The question is at which thickness of a hydrogen-capped film with (100) faces the band gap of GeSn (Pmma) comes to 0.57 eV, within 0.05 eV. The runs use PBEsol in VASP. The available settings are 4.3, 6.5, 8.6 and 10.8 Å. No other setting can be run.

At 10.8 Å, the first run gives 0.38 eV. The first run used a setting at one end of the range. Its value was too low. Only settings on one side remain. The next run uses 6.5 Å. It gives 0.86 eV. The target falls between the runs at 6.5 Å and 10.8 Å. The run at 8.6 Å lies between them. It gives 0.60 eV. The result is close enough to the target. No further run is needed.